This section searches 11 crystals of space group R3 that contain oxygen for an elastic constant C44 of 51.98 GPa within 2.00 GPa, calculating one candidate after another with MACE-MPA-0 in MACE.

For each candidate, the formation energy is available from earlier calculations. The values are these:

```
candidate   formation energy (eV/atom)
MgSn2PbO6                      -1.8573
Li2TaSbO6                      -2.3378
LiTiSnBiO6                     -2.1250
ScGa2BiO6                      -2.1916
InCuGe2O6                      -1.5172
La2ScInO6                      -3.1569
Mg2HfSiO6                      -3.0461
BaAl2SnO6                      -2.5355
ScInO3                         -2.6211
LiPb2BiO6                      -1.2439
ZnSiBi2O6                      -1.7897
```

Earlier results for crystals of space group R3 that contain oxygen show that those with a higher formation energy mostly have a lower elastic constant C44. This guides the choice of the next candidate.

Starting with InCuGe2O6, the calculated elastic constant C44 is 36.96 GPa.

Since the value lies below the target, MgSn2PbO6 is chosen for its lower formation energy of -1.8573 eV/atom. It yields 33.66 GPa.

Deviation: the result for MgSn2PbO6 lies further from the target, although its formation energy suggested otherwise. The formation energy is not decisive by itself. The search is continued. Since the value lies below the target, Li2TaSbO6 is chosen for its lower formation energy of -2.3378 eV/atom. It yields 109.45 GPa.

A straight line through the last two results puts the target at a formation energy of about -1.9734 eV/atom. Of the crystals left, LiTiSnBiO6 comes nearest, with -2.1250 eV/atom, and gives 47.32 GPa.

A linear estimate gives about -2.1410 eV/atom for the formation energy required. Among the candidates not yet calculated, ScGa2BiO6 is closest at -2.1916 eV/atom. Its result is 51.83 GPa.

The tolerance is met, and this crystal is the one looked for. The search took five runs.